This search covers 11 crystals of space group Pmm2. The target is a maximum zone-centre phonon frequency without LO shift of 640.71 cm⁻¹, within 20.00 cm⁻¹. SevenNet-0 calculations in SevenNet 0.13.0 are run for one candidate at a time.

Earlier calculations give the mean nearest-neighbour distance for every candidate. The following table lists them.

| candidate | mean nearest-neighbour distance (Å) |
|---|---|
| BaZr2GeO6 | 2.128 |
| HfMoN2 | 2.214 |
| Al3BAs2P2 | 2.276 |
| CaSe3 | 2.713 |
| MgHf2Nb | 2.989 |
| MgZnHg2Te4 | 2.766 |
| MnFeCo2Pt4 | 2.586 |
| Al3BSb2As2 | 2.404 |
| Co7PtSi4 | 2.318 |
| BaHf2SnO6 | 2.166 |
| HfTiPb2O6 | 2.056 |

The choice of candidates follows a trend seen in earlier results for crystals of space group Pmm2. In these, a larger mean nearest-neighbour distance usually comes with a lower maximum zone-centre phonon frequency without LO shift. The search begins with Al3BSb2As2, which gives a maximum zone-centre phonon frequency without LO shift of 570.40 cm⁻¹. The target is higher than this result. A candidate with a smaller mean nearest-neighbour distance is therefore chosen. Co7PtSi4, at 2.318 Å, gives 457.93 cm⁻¹. The result for Co7PtSi4 moved away from the target, against the rule of thumb. So mean nearest-neighbour distance is not all that counts. Because the last result is too low, the search moves to a crystal with a smaller mean nearest-neighbour distance, namely HfTiPb2O6 (2.056 Å). The result is 685.58 cm⁻¹. From a linear estimate through the last two points, the target lies at a mean nearest-neighbour distance of about 2.108 Å. BaZr2GeO6, at 2.128 Å, comes closest and returns 653.92 cm⁻¹. This is the crystal that was looked for. No further candidates need to be checked.